Which of 13 crystals that contain titanium has an elastic constant C33 of 552 GPa, within 10 GPa? The elastic constant C33 is calculated for one candidate at a time with PET-OMat-S in UPET. From earlier calculations, the volume per atom of every candidate is already known:

| candidate | structure | volume per atom (Å³) |
|---|---|---|
| Ti2NiCu | P4/nmm | 13.93 |
| Ti2TaRu3 | P4/mmm | 15.06 |
| Ti2NbN3 | I4/mmm | 10.15 |
| TiSiS4 | I4_1/amd | 19.69 |
| TiAlWMo | P4mm | 15.89 |
| Ti2NiSi | I-4m2 | 14.05 |
| Ti2Ta2Co5Ni | P4mm | 13.26 |
| TiTaCuRu | P4mm | 15.02 |
| CsTi2PC | P4mm | 25.05 |
| TiFe2PbO6 | R3 | 11.94 |
| ZrTi4V2N7 | R3m | 9.72 |
| ZrTiN2 | P4/mmm | 11.02 |
| Ti4PdSi | P-6m2 | 15.88 |

The choice is guided by earlier results for crystals that contain titanium. In these, the crystals with a larger volume per atom mostly have a lower elastic constant C33.

1. The first candidate is TiTaCuRu. Its elastic constant C33 comes out as 238 GPa.
2. The result is below the target. The next choice is a crystal with a smaller volume per atom: Ti2NbN3, at 10.15 Å³. It gives 550 GPa.

This matches the target of 552 GPa within the tolerance, so this crystal is the one we are looking for.